At which biaxial strain in its plane does ZrSeS (single layer) attain a band gap of 1.474 eV, within a tolerance of 0.010 eV? Calculations with HSE06 in VASP 6.6.1 are used to answer this. The atomic positions and cell parameters were fixed at the result of a preceding relaxation with PBEsol. The set of admissible settings is restricted to 0, +0.5, +1 and +2 %.

The first run, at 0 %, gives 1.335 eV. With the first run placed at the limit of the range and its value below the target, the choice of direction is fixed. The workflow proceeds to +1 %, for which the result is 1.480 eV. As this lies within the tolerance, the search terminates here. Interpolation between the calculated points places the exact value of 1.474 eV at approximately +0.959 %.